The question addressed here is which of 10 films with (11-20) faces that contain arsenic has a surface energy of 0.504 J/m², within 0.010 J/m². The surface energy is calculated with SevenNet-l3i5 in SevenNet, one candidate at a time. Earlier calculations provide the mean nearest-neighbour distance for each candidate, as given in the following table.

```
candidate         crystal structure    film  mean nearest-neighbour distance (Å)
AlGa2AsP2(11-20)               P3m1   7.8 Å                               2.3643
Ga2AsP(11-20)                  P3m1   3.9 Å                               2.3351
In2SbAs(11-20)                 P3m1   4.5 Å                               2.7134
AlInSbAs(11-20)                 R3m   4.4 Å                               2.5733
Al2AsP(11-20)                   R3m  11.9 Å                               2.3850
AlInAsP(11-20)                  R3m  10.3 Å                               2.4566
Al5As3P2(11-20)                 R3m   4.0 Å                               2.3828
Ga2InAs3(11-20)                P3m1   4.2 Å                               2.4627
CoNiSbAs(11-20)                P3m1   7.4 Å                               2.3642
SrAl2GaAs(11-20)               P3m1   8.5 Å                               2.6746
```

Within films with (11-20) faces that contain arsenic, earlier results show a lower surface energy mostly accompanying a larger mean nearest-neighbour distance, which guides the selection.

The first candidate is CoNiSbAs(11-20), whose surface energy comes out as 0.809 J/m². As the value exceeds the target, the next candidate is chosen with a larger mean nearest-neighbour distance. This is SrAl2GaAs(11-20) (2.6746 Å), which yields 0.503 J/m². SrAl2GaAs(11-20) meets the target with 0.503 J/m², after two runs.